### Screening crystals that contain potassium for a set value of formation energy

The goal is a crystal with a formation energy of −1.0754 eV/atom, within 0.1000 eV/atom, from among 15 crystals that contain potassium. Each candidate is computed separately using PBEsol in VASP. Earlier calculations give the volume per atom for every candidate. The values are as follows.

| candidate | volume per atom (Å³) |
|---|---|
| KYTi2O6 (P4/mmm) | 11.43 |
| K3Sb (P6_3/mmc) | 41.93 |
| K2CaTiO4 (Pmm2) | 13.86 |
| KCuTe (P4/nmm) | 26.26 |
| CsKHCl (P4mm) | 32.88 |
| KSnAs (P6_3mc) | 30.95 |
| KAsCO (R3m) | 27.55 |
| KCdSb (P6_3mc) | 38.36 |
| K4PdPtC4 (P-3m1) | 23.43 |
| Cs3KF4 (Pm-3m) | 24.96 |
| KSc2AgTe4 (P2/m) | 28.36 |
| KLaHfTiO6 (F-43m) | 12.64 |
| KZrPBr2 (P-6m2) | 30.84 |
| K2Br3 (R-3c) | 35.19 |
| KAgBr2 (Pmmm) | 28.34 |

The choice is guided by earlier results for crystals that contain potassium. In these, a larger volume per atom mostly accompanies a higher formation energy. The first candidate is K2CaTiO4. Its formation energy comes out as −2.3208 eV/atom. The result falls short of the target. The next candidate should have a larger volume per atom, and Cs3KF4, at 24.96 Å³, is chosen. It yields −2.6545 eV/atom. The result for Cs3KF4 moved away from the target, against the rule of thumb. The volume per atom is evidently not all that counts. The search continues. To raise the value, a candidate with a larger volume per atom is taken: KCdSb, at 38.36 Å³. The result is −0.2843 eV/atom. A straight line through the last two results puts the target at a volume per atom of about 33.89 Å³. Of the remaining candidates, CsKHCl is nearest, with 32.88 Å³. It gives −1.0731 eV/atom. The target is reached with CsKHCl, at −1.0731 eV/atom, after four runs.